Question: at which strain along [11-20] under uniaxial stress does the volume per atom of WMoTe3S (P3m1) reach 22.98 Å³, within 0.03 Å³? Calculations with rev-vdW-DF2 in VASP 6.6.1 answer it. Only the settings -2, -1, 0, +1 and +2 % are available for runs.

The first run, at 0 %, gives 23.29 Å³.

So far the value is too high, and stretching a crystal usually gives it more volume. Hence the next run uses -1 %. Result: 23.14 Å³.

The last two runs give a linear estimate of about -2.1 %. At -2 %, the nearest available setting, the result is 22.99 Å³.

This lies within the tolerance of the target, so no further run is needed. Total: three runs.